For GeSnTeSe (R3m), the biaxial strain in the (11-20) plane giving a density of 5.78 g/cm³ (within 0.01 g/cm³) is determined by a series of PBE runs in GPAW 26.7.0. No settings other than -1, -0.5, 0, +0.5 and +1 % were considered in the runs.

The search is started at -1 %, which gives 5.96 g/cm³. It is known that stretching a crystal usually lowers its density. As the current value is too high, 0 % is run next and gives 5.87 g/cm³.

From the last two runs, a straight line suggests about +1.00 %. The closest setting available is +1 %, which yields 5.78 g/cm³. With this, the tolerance is satisfied. In total, three runs were made.